For Ga5InN6 (R3), the task is to locate the share of Ga replaced by Al that gives a density of 4.06 g/cm³, with a tolerance of 0.10 g/cm³. The runs are done with PBEsol in VASP 6.6.1. Runs exist for 0, 40, 60, 80 and 100 % and for no other settings, so the question has to be answered on this grid.

The search begins at 40 %, where the value is 5.48 g/cm³. That is too high, and a single run does not show which way to move, so a second run follows at 80 %. It gives 4.59 g/cm³. The last step went the right way but not far enough, so the next run is at 100 %, further on. It gives 4.12 g/cm³. This is within the tolerance of the target, so the search ends here.

The runs described above are listed in the next table in the order in which they were made.

| share replaced (%) | density (g/cm³) |
|---|---|
| 40 | 5.48 |
| 80 | 4.59 |
| 100 | 4.12 |